Screening crystals of three elements for a given maximum zone-centre phonon frequency without LO shift

This section searches 12 crystals of three elements for a maximum zone-centre phonon frequency without LO shift of 428 cm⁻¹ within 20 cm⁻¹, calculating one candidate after another with MACE-MPA-0 in MACE. For each candidate, the mean nearest-neighbour distance is available from earlier calculations. The values are these:

| candidate | structure | mean nearest-neighbour distance (Å) |
|---|---|---|
| Zr3GeO8 | Pmm2 | 1.974 |
| VNi3Si4 | Pm | 2.339 |
| VMo2N3 | P-6m2 | 2.136 |
| Mn3FeGe4 | R3 | 2.398 |
| CeClO | P4/nmm | 2.615 |
| HfNb3O8 | Immm | 2.054 |
| Ni2SeS | P-6m2 | 2.427 |
| CdCoO2 | P4/mmm | 2.293 |
| TaNbMo2 | Heusler | 2.801 |
| MgHfO3 | I4/mcm | 2.107 |
| HfVN2 | P3m1 | 2.147 |
| AlSbP2 | R3m | 2.437 |

Rule from earlier results, limited to crystals of three elements: a larger mean nearest-neighbour distance mostly goes with a lower maximum zone-centre phonon frequency without LO shift. This rule guides the choice.

The first candidate is VMo2N3, with a maximum zone-centre phonon frequency without LO shift of 633 cm⁻¹. The result exceeds the target. The next candidate has a larger mean nearest-neighbour distance: VNi3Si4 (2.339 Å), giving 335 cm⁻¹. A straight line through the last two results puts the target at a mean nearest-neighbour distance of about 2.276 Å. Of the crystals left, CdCoO2 comes nearest, with 2.293 Å, and gives 441 cm⁻¹. This crystal is the one sought, and the search ends after three runs.